For LiCoO2 (R-3m), we need the share of Co replaced by In at which its lattice parameter c comes to 14.184 Å within 0.050 Å. We find it with PBE+U runs in the unnamed plane-wave code. We can run at 0, 33.3, 66.7 and 100 % only.

The first run, at 33.3 %, gives 14.580 Å. Too high so far. To find the right direction, a second run at 66.7 % is made, giving 14.819 Å. The result moved away from the target. Going the other way, 0 % gives 14.173 Å. This lies within the tolerance of the target, so the search ends after three runs.